For ZnO (wurtzite), we are looking for the strain along [0001] under uniaxial stress that gives a volume per atom of 11.90 Å³ within 0.01 Å³. Each run is a PBEsol calculation in VASP 6.6.1. For now, the set of settings we can run is limited to -2, -1, 0, +1 and +2 %.

At 0 %, the starting point, the result is 11.86 Å³. Our current value is too low, and stretching a crystal usually gives it more volume. That tells us which side to search, so the next setting was +2 %, giving 11.94 Å³. Drawing a straight line through the last two results puts the target near +1.0 %. We ran the closest available setting, +1 %, and got 11.90 Å³. This meets the target of 11.90 Å³ within the tolerance, and the search is finished.

Here are all the runs so far, in the order they were made.

```json
[
  {"strain (%)": 0, "volume per atom (Å³)": 11.86},
  {"strain (%)": 2, "volume per atom (Å³)": 11.94},
  {"strain (%)": 1, "volume per atom (Å³)": 11.90}
]
```